The target is an in-plane stress of 0.76 GPa for ZnAg2SnS4 (I-42m), to within 0.10 GPa. The setting varied is biaxial strain in the (110) plane, and each run uses PET-MAD-S 1.6 in UPET. Calculations are available only at the following settings: -1.5, -0.75, +0.75 and +1.5 %.

The search begins at -1.5 %, with a result of -1.44 GPa. Given that more stretching needs more tensile stress, and that the present result is too low, the search continues with -0.75 %. The value there is -0.72 GPa. On a straight line through the previous two results the target falls at about +0.79 %. Running at +0.75 %, the nearest setting, gives 0.77 GPa. The search is complete after three runs, since the result lies within the tolerance.